The aim of this experiment is to find the strain along [010] under uniaxial stress at which Si4Ge5Sn (Cm) has a transverse strain of 0.15 %, with a tolerance of 0.03 %. The runs use PET-OMat-S in UPET. Calculations are available only at the following settings: -1.5, -0.75, +0.75 and +1.5 %.

The first run, at +0.75 %, gives -0.15 %. The value so far is too low. Since a crystal that is stretched in one direction usually shrinks across it, the next run moves to -0.75 %, which gives 0.17 %. The deviation from the target is now within the tolerance. The search therefore ends after two runs. For reference, interpolating between the runs gives about -0.656 % as the setting for exactly 0.15 %.